**Selection of a crystal from crystals that contain bismuth for a set shear modulus**

The question addressed was which of 12 crystals that contain bismuth would have a shear modulus of 67 GPa with a tolerance of 2 GPa. Calculations with SevenNet-l3i5 in SevenNet were performed on one candidate at a time. Previously calculated values of the mean nearest-neighbour distance for the candidates were as follows.

| candidate | structure | mean nearest-neighbour distance (Å) |
|---|---|---|
| Ag3Bi2SbTe6 | P-3m1 | 3.0596 |
| LiAgBi2O6 | R3 | 2.1736 |
| YIn2BiO6 | P-3m1 | 2.1875 |
| Pt4PbBi2Sb | Pmm2 | 2.8121 |
| Bi5SbAs6 | Cm | 2.7192 |
| Cd2BiSbO6 | R3 | 2.1168 |
| Ni6BiSb5 | R32 | 2.5848 |
| LaScAlBiO6 | R3 | 2.0673 |
| NaZr2BiO6 | C2/m | 2.0824 |
| Cs2Pb3Bi | R-3m | 3.6493 |
| MgBiSbO6 | P4_2nm | 2.0411 |
| Mg2Bi3SbO12 | Cmm2 | 2.0703 |

The choice of candidates was guided by earlier results for crystals that contain bismuth, in which the shear modulus was mostly lower where the mean nearest-neighbour distance was larger.

Starting with Pt4PbBi2Sb, the calculation gave 26 GPa.

Being too low, the result led to the choice of MgBiSbO6, a crystal with a smaller mean nearest-neighbour distance of 2.0411 Å, which yielded 67 GPa.

With this result the search was complete, as the crystal met the target.